The question is which pressure brings the volume per atom of SiGeSn2 (P3m1) to 26.32 Å³ within 0.08 Å³. It is answered by runs with GFN1-xTB in tblite. Results can be obtained at 0, 1.5, 3 and 4.5 GPa only.

The first run, at 0 GPa, gives 27.97 Å³. So far the value is too high. It is known that pressure lowers the volume per atom. This points to 3 GPa as the next setting. The result is 26.81 Å³.

A straight line through the last two runs reaches the target near 4.3 GPa. The nearest available setting is 4.5 GPa, which gives 26.31 Å³. The result is close enough to the target. No further runs are needed.

The table lists each run described above, in order.

| pressure (GPa) | volume per atom (Å³) |
|---|---|
| 0 | 27.97 |
| 3 | 26.81 |
| 4.5 | 26.31 |